### Finding a crystal with a chosen volume per atom among crystals that contain silver

Which of 11 crystals that contain silver had a volume per atom of 17.411 Å³, within 0.600 Å³? To find out, we calculated the volume per atom of one candidate at a time, using SevenNet-l3i5 in SevenNet. The table below lists the mean atomic mass of each candidate, which was already known before the search.

| candidate | structure | mean atomic mass (u) |
|---|---|---|
| Fe2Co3Ag3 | P4mm | 76.5 |
| AgSbTe2 | P4/mmm | 121.2 |
| LiAg2As | Heusler | 74.4 |
| La2YAg3O6 | C2/m | 65.5 |
| MgAg | R-3m | 66.1 |
| CdAg2Ge | Heusler | 100.2 |
| InAg9SnSb | P4mm | 110.5 |
| GaAg2 | P-62m | 95.2 |
| Ag2PdSiO4 | I-4m2 | 51.8 |
| AlAgTe2 | R-3m | 97.5 |
| Li2AgSbBr6 | Fm-3m | 72.3 |

We used a trend seen in earlier results for crystals that contain silver: those with a higher mean atomic mass mostly had a larger volume per atom. This guided which candidate we picked.

The first candidate was Fe2Co3Ag3, and its volume per atom came out as 14.137 Å³. This was too low, so next we chose a crystal with a higher mean atomic mass: AlAgTe2, whose mean atomic mass is 97.5 u. It gave 25.328 Å³. Too high. We moved to a crystal with a lower mean atomic mass and chose GaAg2, at 95.2 u. Its result was 17.463 Å³. That was close enough, and we had found the crystal we were after.